Calculations with r2SCAN in GPAW were made to find at which biaxial strain in the (100) plane the volume per atom of Ba3Al2Si2 (Immm) would come to 33.533 Å³, with a tolerance of 0.200 Å³. Only the settings -3, -1.5, 0, +1.5 and +3 % were open to calculation.

The value obtained in the first run, at 0 %, was 31.817 Å³.

So far the result had been too low. It is known that stretching a crystal usually gives it more volume. The search therefore moved to +3 %, and this gave 33.457 Å³. It fell within the tolerance, so the search stopped at this point.